# Finding the pressure at which Cs2SrV4O12 (P4/mmm) reaches a target minimum direct gap

Calculations with LDA in Quantum ESPRESSO are used to determine the pressure at which the minimum direct gap of Cs2SrV4O12 (P4/mmm) equals 2.567 eV, within a tolerance of 0.004 eV. Before the present calculations, all structures were relaxed with PBEsol. The setup permits calculations at 0, 1.5, 3 and 6 GPa, and no other values can be chosen.

We begin at 0 GPa and obtain 2.539 eV. An extreme setting was tried first. Its result falls short of the target, which leaves settings on one side only. Next: 3 GPa, with 2.579 eV. The last two runs suggest, by a linear estimate, a setting of about 2.1 GPa. The closest one available is 1.5 GPa, and it yields 2.558 eV. The results for the neighbouring settings 1.5 GPa and 3 GPa enclose the target of 2.567 eV, but both miss the tolerance. Of the two, 1.5 GPa is closer, at 2.558 eV. A linear fit between them suggests that the target would be met at about 2.1 GPa.